**Searching among crystals that contain sodium for a target density**

Which of 13 crystals that contain sodium has a density of 1.08 g/cm³, within 0.10 g/cm³? To find out, the density was calculated for one candidate after another with PBE in VASP. Below is a table of the candidates with their mean atomic mass, which is already known.

```
candidate  structure  mean atomic mass (u)
NaCl          P6/mmm                  29.2
Na2IF           R-3m                  48.0
Na3LaO3        Pm-3m                  36.6
NaCuH4           P-1                  15.1
NaB3            R-3m                  13.9
NaOs2             C2                 134.5
NaCl            C2/c                  29.2
Na3H            Pmmm                  17.5
RbNa2         P4/mmm                  43.8
NaBI4         P4/mmm                  90.2
NaCl       NiAs type                  29.2
Na3Zn2N       P4/mmm                  35.6
Na3SbTe3       P2_13                  81.9
```

In earlier results for crystals that contain sodium, the mean atomic mass and the density mostly rise together, with a higher mean atomic mass going with a higher density, and this guided the choice. For the first candidate, Na2IF, the density is 3.44 g/cm³. As this is too high, a crystal with a lower mean atomic mass was needed, and Na3H, at 17.5 u, gives 1.00 g/cm³. The result is within the tolerance of the target, which means this is the crystal being looked for. The search took two runs.